**Search among crystals of space group Imm2 for a given maximum zone-centre phonon frequency without LO shift**

This search covers 15 crystals of space group Imm2. It seeks a maximum zone-centre phonon frequency without LO shift of 214 cm⁻¹ (tolerance 20 cm⁻¹) and calculates it with MACE-MPA-0 in MACE for one candidate at a time.

Known mean atomic masses of the candidates:

```
candidate     mean atomic mass (u)
MgHfFe2Pt2                     117
CdSn2TeSe2                     106
Mg2Cd2SiGeO8                    36
CoNiRuSi6                       43
Mg2CdSe2S                       59
TaNbSb2                        129
Na2La2Sb2O                      83
Zr3MoN2                         66
In2WB2                          87
Mg2Zn2CdTe5                     93
SrCuPbO3                        68
Al3Co                           35
Hf2GeC                         110
TaVP2                           73
HfTi3Si8                        46
```

Earlier results show a pattern for crystals of space group Imm2. Those with a higher mean atomic mass mostly have a lower maximum zone-centre phonon frequency without LO shift, which guides the next pick.

The search starts with HfTi3Si8, which gives 413 cm⁻¹. Too high. Next comes In2WB2, with a higher mean atomic mass of 87 u, giving 587 cm⁻¹. The rule of thumb fails for In2WB2, whose result moved off target. Since mean atomic mass is not all that counts, more candidates follow. Since the value exceeds the target, MgHfFe2Pt2 is chosen next for its higher mean atomic mass of 117 u. Result: 298 cm⁻¹. A straight line through the last two results puts the target at a mean atomic mass of about 126 u. Of those left, TaNbSb2 comes nearest (129 u) and gives 211 cm⁻¹. That matches the target of 214 cm⁻¹, so this is the crystal sought. The search ends after four runs.